## Crystals that contain chromium screened for a target maximum zone-centre phonon frequency without LO shift

Which of 11 crystals that contain chromium has a maximum zone-centre phonon frequency without LO shift of 545 cm⁻¹, within 20 cm⁻¹? To answer this, the maximum zone-centre phonon frequency without LO shift was calculated for one candidate at a time with PET-OMat-S in UPET.

Earlier calculations provide the mean nearest-neighbour distance of each candidate, as given in the table below.

\begin{tabular}{lrr}
\hline
candidate & structure & mean nearest-neighbour distance (Å) \\
\hline
Cr2Te3 & R-3 & 2.73 \\
Cr4N3 & I4/mmm & 2.00 \\
TaCrMo4N6 & P3m1 & 2.15 \\
ZrNb4CrN6 & P3m1 & 2.18 \\
MnCrP2 & P-3m1 & 2.32 \\
KEuHfCrO6 & F-43m & 2.12 \\
Cr7WN8 & P3m1 & 2.01 \\
Cr3Mo3Pb2 & R32 & 2.61 \\
CrRuCN & P-6m2 & 2.05 \\
Ti6CrAlC4 & P-6m2 & 2.23 \\
Nb2CrCo3 & P6\_3/mmc & 2.51 \\
\hline
\end{tabular}

Since, for crystals that contain chromium, a larger mean nearest-neighbour distance has mostly been found together with a lower maximum zone-centre phonon frequency without LO shift, this trend served as a guide for the choice.

First in line is Cr3Mo3Pb2, yielding 216 cm⁻¹. Below target. Next is ZrNb4CrN6, chosen for its smaller mean nearest-neighbour distance (2.18 Å), with the result 560 cm⁻¹. This crystal is therefore the one sought, and the search ends here.